A search over pressure for a chosen Fermi velocity of AlRu (CsCl type)

For AlRu (CsCl type), the question was at which pressure its Fermi velocity would equal 6.081 ×10⁵ m/s, to within 0.010 ×10⁵ m/s. Runs with r2SCAN in the unnamed plane-wave code were made to answer it. Only the settings 0, 2.5, 5 and 10 GPa were available for the runs.

At 0 GPa, the first run gave 5.805 ×10⁵ m/s. At the outermost setting the value was too low. This left the settings on one side only, and of these 5 GPa was taken next. It gave 5.950 ×10⁵ m/s. A linear estimate from the last two runs put the target at about 9.5 GPa, so the next run was made at the nearest available setting, 10 GPa. It gave 6.086 ×10⁵ m/s. This met the target within the tolerance, which concluded the search.

All runs described above are listed below in the order in which they were carried out.

```
pressure (GPa)	mean Fermi velocity (×10⁵ m/s)
0	5.805
5	5.950
10	6.086
```